Sought among 10 crystals that contain silicon: a minimum direct gap of 3.383 eV, within 0.100 eV. Candidates are calculated one at a time with rev-vdW-DF2 in CP2K.

Each candidate with its mean atomic mass, known beforehand:

| candidate | structure | mean atomic mass (u) |
|---|---|---|
| SiSnC2 | P-6m2 | 42.7 |
| SiGe2 | P3m1 | 57.8 |
| Si2GeN4 | R3m | 26.4 |
| Cd4SiGeO8 | P2/m | 48.5 |
| SiGe | R-3m | 50.4 |
| HfSi5N8 | I-4 | 30.8 |
| WSiO5 | Pm | 41.7 |
| Si2GeO6 | C2 | 25.0 |
| SiGe | wurtzite | 50.4 |
| ZrPdSi | half-Heusler | 75.2 |

Earlier results for crystals that contain silicon show that a higher mean atomic mass mostly goes with a smaller minimum direct gap. This guides the choice of candidates. Candidate 1 is SiGe (wurtzite), with a minimum direct gap of 0.430 eV. Since the target is undershot, the next candidate is Si2GeO6, whose mean atomic mass is lower at 25.0 u, and it returns 4.631 eV. The last two results, joined linearly, point to a mean atomic mass of about 32.5 u. Of those left, HfSi5N8 is closest (30.8 u). Result 3.488 eV. The value is above the target, so the next candidate has a higher mean atomic mass. This is WSiO5 (41.7 u), which gives 2.801 eV. Search ended without a match after four runs. The results so far and the search rule place the wanted mean atomic mass between 30.8 u and 41.7 u, but no untried candidate falls in that range. Closest result: HfSi5N8, with 3.488 eV.